Which of 13 films with (100) faces has an ionisation energy of 5.83 eV, within 0.08 eV? The ionisation energy is calculated with PBE in SIESTA 5.4.2 for one candidate at a time. From earlier calculations, the band gaps of the candidates are as follows.

```
candidate,crystal structure,film,band gap (eV)
LaNbSi2O8(100),I-4m2,3.4 Å,1.1
SrCaTi2O6(100),I-42m,8.2 Å,2.4
In3Sb2As(100),I-4m2,6.9 Å,0.4
In5Sb4As(100),I-4m2,9.3 Å,0.7
HfO2(100),P4_2/nmc,8.9 Å,3.2
SrHfO3(100),I4/mcm,11.6 Å,3.9
Sr2HfSnO6(100),I4/m,8.7 Å,2.4
SiGe(100),Pmna,"6.0 Å, H-capped",1.5
MgSiN2(100),Pna2_1,13.3 Å,2.2
AlB2N3(100),I-4m2,5.4 Å,2.2
In5As4P(100),I-4m2,4.3 Å,1.6
ZrTiO4(100),Pmma,3.9 Å,2.8
Ca2As(100),I4/mmm,4.6 Å,0.5
```

The choice of candidates rests on earlier results for films with (100) faces: in these, a larger band gap usually comes with a higher ionisation energy. First, In5Sb4As(100) is calculated. Its ionisation energy comes out as 4.49 eV. The result is too low. The next candidate therefore has a larger band gap: In5As4P(100), at 1.6 eV, which gives 5.09 eV. The last two results, joined by a straight line, point to a band gap of about 2.7 eV. The next candidate is ZrTiO4(100), whose band gap of 2.8 eV comes closest, and it gives 6.94 eV. The result is too high. The next candidate therefore has a smaller band gap: MgSiN2(100), at 2.2 eV, which gives 4.60 eV. To raise the value, a crystal with a larger band gap is needed. SrCaTi2O6(100), with 2.4 eV, gives 5.80 eV. The value matches 5.83 eV within the tolerance, so this is the crystal sought.